A search among crystals of space group Pma2 for a prescribed band gap

Using VASP at the PBE level, we calculate the band gap of 8 crystals of space group Pma2 one at a time until a value of 0.835 eV, within 0.100 eV, is found.

The table below lists the previously known mean atomic mass of each candidate.

```
candidate    mean atomic mass (u)
RbKNb2O6                    40.64
SiGeSn2N4                   49.27
Ga2Tl2Te3Se                126.25
InCuO                       64.79
TaNbCN                      74.97
Na2TeO3                     36.93
Rb2ClF                      56.35
LaGaPd2Sb                  108.65
```

Previous results for crystals of space group Pma2 reveal an inverse correlation: those with a higher mean atomic mass mostly exhibit a smaller band gap. This informs the order of evaluation.

We begin with LaGaPd2Sb, for which the band gap is 0.000 eV.

The result is below the target, so InCuO, with a lower mean atomic mass of 64.79 u, is calculated next and gives 0.000 eV.

With the value too low, a lower mean atomic mass is sought, and SiGeSn2N4 (49.27 u) is selected. It returns 0.827 eV.

The target is reproduced within the tolerance, and this crystal is accordingly selected.